Locating a crystal with a given density among crystals of space group R-3m that contain oxygen

Using MACE with MACE-MPA-0, we calculate the density of 12 crystals of space group R-3m that contain oxygen, one at a time, looking for a value of 7.765 g/cm³ within 0.200 g/cm³.

The following table gives the known mean atomic mass for each candidate.

| candidate | mean atomic mass (u) |
|---|---|
| Ca3P2O8 | 23.86 |
| Li3NbV3O8 | 26.30 |
| BaSrO2 | 64.24 |
| Mn4C3O | 33.97 |
| Sc3GaCu2O8 | 32.83 |
| Zr2Hf2SnO10 | 54.54 |
| Zr2Hf2NbO10 | 52.82 |
| Sc4CuAg3O8 | 43.44 |
| HgPtO2 | 106.92 |
| HgPb2B2O6 | 66.60 |
| Al2CdSO3 | 35.20 |
| CuRhO2 | 49.61 |

Previous work on crystals of space group R-3m that contain oxygen shows that a higher mean atomic mass mostly comes with a higher density, which gives us a sensible order in which to try the candidates.

The first candidate is Sc3GaCu2O8, whose density comes out at 4.607 g/cm³. The value lies below the target, and the next choice is therefore BaSrO2, with a higher mean atomic mass of 64.24 u. Its result is 5.439 g/cm³. To bring the value up, we pick a crystal with a higher mean atomic mass: HgPtO2, at 106.92 u. This gives 11.432 g/cm³. The value lies above the target, and the next choice is therefore HgPb2B2O6, with a lower mean atomic mass of 66.60 u. Its result is 7.871 g/cm³. This crystal meets the requirement, so no further candidates need to be checked.